The task is to find the strain along [001] under uniaxial stress at which GaAlN2 (P-4m2) has a volume per atom of 10.77 Å³, within 0.01 Å³. The calculations use LDA in Quantum ESPRESSO. The available settings are limited to -3, -1.5, 0, +1.5 and +3 %.

At 0 %, the first calculation gives 10.68 Å³. So far the value is too low. It is known that stretching a crystal usually gives it more volume. This points to +3 % as the next setting. The result is 10.78 Å³. This matches the target of 10.77 Å³ within the tolerance. The search stops here.